The target is a mean nearest-neighbour distance of 1.953 Å for LuYAl2O6 (I-42m), within 0.002 Å, and the setting to find is the pressure. The runs used PET-OMat-S in UPET 0.3.1. The available settings for runs are 0, 5, 10, 15 and 20 GPa, and no others.

I started at 0 GPa, which gives 1.967 Å.
The value so far is too high. Since pressure usually brings the atoms closer together, the next run was 10 GPa, which gave 1.941 Å.
A straight line through the last two runs reaches the target at about 5.4 GPa. The nearest available setting is 5 GPa, which gives 1.954 Å.
This meets the target of 1.953 Å within the tolerance, and the search stops after three runs.